**Matching a target density among crystals of space group P3m1 that contain nitrogen**

Among 11 crystals of space group P3m1 that contain nitrogen, which one reaches a density of 4.7 g/cm³, within 0.3 g/cm³? Calculations with PBE in the unnamed code go through them one at a time. The mean atomic mass of each candidate is already known and is listed below.

| candidate | mean atomic mass (u) |
|---|---|
| Ga2InN3 | 49.38 |
| Ga2PN | 46.11 |
| AlBAsN | 31.68 |
| Al2Ga3SbN6 | 39.08 |
| Zr2NbW3N6 | 75.91 |
| TaV2WCN3 | 65.09 |
| TaMoCN | 75.73 |
| Al3Ga2InN6 | 34.94 |
| YScInN3 | 48.45 |
| Ga4PN3 | 43.99 |
| Ti2NbMo3N6 | 46.71 |

Among crystals of space group P3m1 that contain nitrogen, a higher mean atomic mass has mostly gone with a higher density in earlier results. That is used here to pick candidates.

The search opens with Ga4PN3, and the result is 5.3 g/cm³. That is too high, so a crystal with a lower mean atomic mass is next: Al2Ga3SbN6, whose mean atomic mass is 39.08 u. It gives 5.3 g/cm³. The result is above the target. Moving to a lower mean atomic mass, we try Al3Ga2InN6 (34.94 u), which gives 4.9 g/cm³. This crystal meets the target, so the search is done.